Problem: which of 12 crystals of space group P4/mmm that contain oxygen has a bulk modulus of 141 GPa, within 6 GPa? I calculate the bulk modulus with PET-OMAD-S in UPET 0.3.1, one candidate at a time.

For each candidate I already know the volume per atom from earlier calculations:

```
candidate  volume per atom (Å³)
Sr2VInO6                  12.74
Re3MoO12                  13.27
Ba2NbInO6                 14.30
LuBi2BrO4                 16.89
WMoO6                     13.71
Mg3ZnO4                    9.47
WSeO6                     12.91
Ba2InPO6                  13.12
Sr2ScAsO6                 12.29
CaCdO2                    13.21
LuBi2ClO4                 16.35
LuBi2IO4                  17.84
```

In earlier results for crystals of space group P4/mmm that contain oxygen, the bulk modulus is mostly lower when the volume per atom is larger. This tells me which candidate to try. First I calculate WMoO6: 226 GPa. The value is too high, so the next candidate is LuBi2BrO4, with a larger volume per atom of 16.89 Å³. It yields 80 GPa. A straight line through the last two results puts the target at a volume per atom of about 15.56 Å³. Of the crystals left, LuBi2ClO4 comes nearest (16.35 Å³), and it gives 72 GPa. Contrary to the rule of thumb, LuBi2ClO4 brings me further from the target. I note that the volume per atom is not all that counts and carry on. Since that falls short, I pick Ba2NbInO6, with the smaller volume per atom of 14.30 Å³. Its result is 142 GPa. This crystal meets the requirement, and the search ends.